### The density of crystals of three elements and the search for a target value

The task was to find which of 11 crystals of three elements had a density of 1.96 g/cm³, within 0.20 g/cm³. The density was calculated with PBE+TS in VASP 6.6.1 for one candidate at a time.

For all candidates, the mean atomic mass was already available, as shown in the table.

| candidate | structure | mean atomic mass (u) |
|---|---|---|
| BaTiO3 | P4mm | 46.64 |
| NaCN | Imm2 | 16.34 |
| Sr3SnO | Pm-3m | 79.51 |
| BPO4 | I-4 | 17.63 |
| NaCrO2 | R-3m | 26.75 |
| RbCdF3 | cubic perovskite | 50.97 |
| Ti3AlC | Pm-3m | 36.52 |
| SrAuSi3 | I4mm | 73.77 |
| CaMn2P2 | P-3m1 | 42.38 |
| YNi2P2 | I4/mmm | 53.65 |
| BiClO | P4/nmm | 86.81 |

Among crystals of three elements, a higher mean atomic mass had mostly come with a higher density in earlier results, so this trend was followed when picking candidates.

1. I started with RbCdF3, which gave 4.98 g/cm³.
2. This was too high, so a crystal with a lower mean atomic mass was chosen next: NaCN, whose mean atomic mass was 16.34 u. It gave 1.97 g/cm³.

The result was within the tolerance, so this crystal was the one looked for.